We need the biaxial strain in the (10-10) plane that brings the lattice thermal conductivity at 300 K of Sc2AlN3 (P-3m1) to 14 W/(m K), within 1 W/(m K). Runs are made with PET-OMat-S in UPET 0.3.1. We can run at 0, +1, +2 and +3 % and at no other setting.

We begin at 0 % and get 17 W/(m K). Too high on the first run, which used an end setting. The remaining settings all lie on one side. Next: +1 %. Result: 14 W/(m K). This falls within the tolerance, and the search is done.